The question here is at which biaxial strain in the (0001) plane the minimum direct gap of K2PtC2 (P-3m1) reaches 0.895 eV, within 0.007 eV, and we answer it with PBE calculations in PySCF. Runs are only possible at the following settings: -2, -1, 0, +1 and +2 %.

A first run at −2 % comes out at 1.026 eV.

Since the extreme setting we began with gave a value that was too high, the search could only proceed in one direction. Running −1 % next gave 0.991 eV.

Fitting a straight line through the two most recent results gives about +1.7 %, and the nearest setting, +2 %, yields 0.893 eV.

With that, the result sits within the tolerance of the target, and the search closes after three runs.